**Selecting by mean nearest-neighbour distance among crystals that contain potassium**

My question here is which of 9 crystals that contain potassium reaches a mean nearest-neighbour distance of 2.6136 Å, with a tolerance of 0.0600 Å. I answered it by calculating candidates one after another with MS2 in GPAW 26.7.0.

To guide the search, I use the mean atomic mass, which is known for all candidates and given below.

| candidate | mean atomic mass (u) |
|---|---|
| KClO3 (R3m) | 25 |
| CsK2P (Heusler) | 61 |
| KCaF3 (cubic perovskite) | 27 |
| CsK2Bi (Heusler) | 105 |
| KZnF3 (cubic perovskite) | 32 |
| KMgF3 (cubic perovskite) | 24 |
| CsK2Sb (Heusler) | 83 |
| K3BrCl2 (P-6m2) | 45 |
| K2Te (antifluorite) | 69 |

To choose among the candidates, I rely on a trend seen in earlier results for crystals that contain potassium: where the mean atomic mass is higher, the mean nearest-neighbour distance is mostly larger as well.

A first calculation, for K3BrCl2, gives 3.1837 Å.

As the value is too high, I went on to KClO3, whose mean atomic mass of 25 u is lower. The calculation gives 1.7783 Å.

A straight line through the last two results puts the target at a mean atomic mass of about 37 u. Of the remaining candidates, KZnF3 comes nearest, at 32 u, and it gives 2.2008 Å.

The search therefore ends without a match. Taken together with the rule I followed in choosing candidates, the results so far place the wanted crystal at a mean atomic mass between 32 u and 45 u, yet none of the candidates I have not tried falls in that interval. The nearest result came from KZnF3, at 2.2008 Å.